The task is to find, among 13 crystals that contain cadmium, a crystal with a band gap of 5.1 eV, within 0.2 eV. Candidates are calculated one at a time with HSE06 in VASP. The geometries used here had been relaxed with PBE. Known values of mean atomic mass for all candidates are given below.

\begin{tabular}{lrr}
\hline
candidate & structure & mean atomic mass (u) \\
\hline
Mg3Cd3Se2S4 & P3m1 & 58.0 \\
ZnCd3O4 & P-43m & 58.3 \\
BeCd2Te2Se & P3m1 & 94.7 \\
MgCdSe2O8 & C2/m & 35.2 \\
Cd2SeS & P-4m2 & 84.0 \\
CaCdF4 & Pmmn & 38.1 \\
MgZn2CdO4 & Amm2 & 41.4 \\
CdHgS2 & P3m1 & 94.3 \\
HgCdSe2 & P-4m2 & 117.7 \\
ZnCdHg8S10 & C222 & 105.2 \\
La2CdTe4 & I-42d & 128.7 \\
CdHgIr2O6 & Amm2 & 79.3 \\
KCdF3 & cubic perovskite & 41.7 \\
\hline
\end{tabular}

As a guide, earlier data on crystals that contain cadmium show that the band gap is mostly smaller for those whose mean atomic mass is higher.

First, CdHgS2 is calculated. Its band gap is 1.1 eV. Since the value falls short of the target, a crystal with a lower mean atomic mass is chosen next. This is CaCdF4, at 38.1 u, which gives 6.3 eV. A linear estimate based on the last two results points to a mean atomic mass of about 51.1 u, and Mg3Cd3Se2S4, the nearest remaining candidate at 58.0 u, yields 2.7 eV. From a straight line through the last two results, the target corresponds to a mean atomic mass of about 44.7 u. The nearest candidate left is KCdF3, with 41.7 u. It gives 5.1 eV. This crystal therefore meets the criterion, and the search stops after four runs.